## Determination of the strain along [100] under uniaxial stress that sets the band gap of Ge4Te3Se (Pm)

Target: a band gap of 0.198 eV for Ge4Te3Se (Pm), within 0.007 eV. Parameter: strain along [100] under uniaxial stress. Method: LDA (VWN) in FLEUR MaX-R8.1. All calculations used geometries relaxed beforehand with r2SCAN+rVV10. Only the settings -1.6, -0.8, 0, +0.8 and +1.6 % can be run.

The first run, at 0 %, gives 0.267 eV. The value is too high, and the direction of change is not yet known, so a second run is made at -1.6 %, giving 0.332 eV. A straight line through the last two points meets the target at about +1.70 %, so the next run is at +1.6 %, the nearest available setting. It gives 0.200 eV. The deviation from the target is within the tolerance, which ends the search.